Calculations with PET-MAD-S 1.6 in UPET 0.3.1 are used to find the strain along [1-100] under uniaxial stress at which the uniaxial stress of MoN (WC type) is 6.089 GPa, within 0.600 GPa. The available runs are restricted to -2, -1, +1 and +2 %, and no intermediate settings can be computed.

The first run, at −2 %, gives −6.648 GPa. The current value is too low. It is known that more stretching needs more tensile stress. The search therefore moves to −1 %, which yields −3.186 GPa. A straight line through the last two runs reaches the target at about +1.7 %. The nearest available setting, +2 %, gives 6.257 GPa. Since this is within the tolerance, the search terminates here, having required three runs.

The table below lists every run from the preceding description, ordered by time of execution.

| strain (%) | uniaxial stress (GPa) |
|---|---|
| −2 | −6.648 |
| −1 | −3.186 |
| 2 | 6.257 |